Films that contain vanadium with a specified surface energy

Which of the 11 films that contain vanadium has a surface energy of 1.231 J/m², to within 0.090 J/m²? Calculations with PET-MAD-S 1.6 in UPET answer this, taking one candidate at a time.

The table lists the mean nearest-neighbour distance of each candidate as obtained in earlier calculations.

```
candidate	crystal structure	film	mean nearest-neighbour distance (Å)
YVO4(100)	I4_1/amd	3.6 Å	1.804
ZrVP(100)	Pnma	13.1 Å	2.499
Ta2VW3(010)	Cmmm	9.0 Å	2.691
VWN2(10-10)	P-3m1	4.9 Å	2.023
VCoSi(100)	Pnma	6.0 Å	2.281
NbVP2(010)	Imm2	9.9 Å	2.408
VB(110)	rock salt	10.6 Å	2.108
TiVCo2Si2(100)	Pmn2_1	5.4 Å	2.300
Hf2V2CN3(010)	C2/m	4.6 Å	2.033
VC(001)	rock salt	6.3 Å	2.008
VMoN2(10-10)	P-3m1	7.2 Å	2.025
```

For films that contain vanadium, earlier results indicate that the surface energy is mostly higher where the mean nearest-neighbour distance is larger. The search uses this as a guide.

The first run, on VCoSi(100), yields 3.404 J/m². The result exceeds the target. The next candidate has a smaller mean nearest-neighbour distance: YVO4(100) (1.804 Å), giving 0.740 J/m². The value is below the target, which calls for a larger mean nearest-neighbour distance. VC(001), at 2.008 Å, gives 1.271 J/m². With this result the crystal matches the target of 1.231 J/m² within the tolerance, and the search stops.